Using MACE-MPA-0 in MACE, I calculate the bulk modulus of 10 crystals of four elements one at a time until one reaches 133.37 GPa within 5.00 GPa. I list below the known volume per atom of the candidates, as obtained in earlier calculations.

| candidate | volume per atom (Å³) |
|---|---|
| PtSiSnC (P3m1) | 16.861 |
| Ga3InSb3P (Cm) | 28.978 |
| NaLiY2Se4 (C2/m) | 24.847 |
| HfCdAs2O8 (I-4m2) | 12.698 |
| MgCdCoO3 (P3m1) | 13.731 |
| LiInSi2O6 (Pmm2) | 10.644 |
| TiTaNbC3 (P3m1) | 10.921 |
| Bi4TeSeO4 (C2/m) | 19.816 |
| NbPbAsO6 (P312) | 14.340 |
| BaHfAl2O6 (P4/mmm) | 10.844 |

For crystals of four elements, earlier results link a larger volume per atom to a lower value of bulk modulus in most cases. I pick candidates with this in mind.

The first candidate is BaHfAl2O6, with a bulk modulus of 179.82 GPa.

Above the target. A crystal with a larger volume per atom comes next, MgCdCoO3 with 13.731 Å³, giving 105.67 GPa.

Linear estimate from the last two runs: a volume per atom of about 12.653 Å³. Of those left, HfCdAs2O8 (12.698 Å³) is nearest and gives 134.81 GPa.

This is the crystal I was looking for, so the search ends here.